# The strain along [001] under uniaxial stress that gives TiPtGe (half-Heusler) a chosen volume per atom

For TiPtGe (half-Heusler), the aim is to locate the strain along [001] under uniaxial stress at which the volume per atom equals 17.99 Å³ within 0.01 Å³. The runs below were done with PBE in VASP 6.6.1. Calculations for this entry are available only at 0, +0.8, +1.6 and +2.4 %.

The opening run is made at 0 % and comes out at 17.89 Å³.

The value so far is too low, and since stretching a crystal usually gives it more volume, the next setting to try is +0.8 %, which gives 17.93 Å³.

Still short of the target after a step in the right direction, the next run goes on to +1.6 % and gives 17.96 Å³.

Taking a straight line through the previous two runs, the target falls at about +2.40 %, and the closest setting that can be used, +2.4 %, produces 17.99 Å³.

The value is close enough to the target of 17.99 Å³, which ends the search after four runs.